Finding a crystal of chosen elastic constant C11 among crystals that contain lead

Calculations with MACE-MPA-0 in MACE are run on one candidate at a time to find which of 12 crystals that contain lead has an elastic constant C11 of 283.42 GPa, within 9.00 GPa.

The table sets out the mean nearest-neighbour distance of every candidate, as known from earlier calculations.

```
candidate	mean nearest-neighbour distance (Å)
MnCu2PbS4 (I-42m)	2.3232
NiPbBi2O6 (R3)	2.1652
Ti2SnPb3O9 (P4mm)	2.0370
NbGaPb2O6 (P4/mmm)	2.1481
LiPb (CsCl type)	3.0963
NdAuPb (P6_3mc)	2.9758
ZrTi2Pb3O9 (P4mm)	2.0411
Ba2TiPbO6 (P4mm)	2.1709
ZnPbTe2 (R-3m)	3.0070
ZnPb3S4 (R-3m)	2.8596
Ge3Pb2C (P3m1)	2.3338
Ba3Hf2PbO9 (P4/mmm)	2.2825
```

Earlier results for crystals that contain lead show that those with a larger mean nearest-neighbour distance mostly have a lower elastic constant C11, which guides the choice. The first candidate is NdAuPb, with an elastic constant C11 of 131.75 GPa. That is too low. The next candidate has a smaller mean nearest-neighbour distance: Ba3Hf2PbO9 (2.2825 Å), which gives 256.94 GPa. A straight line through the last two results puts the target at a mean nearest-neighbour distance of about 2.1359 Å. Of those left, NbGaPb2O6 comes nearest (2.1481 Å) and gives 279.98 GPa. That matches the target of 283.42 GPa within the tolerance, so this is the crystal looked for, found after three runs.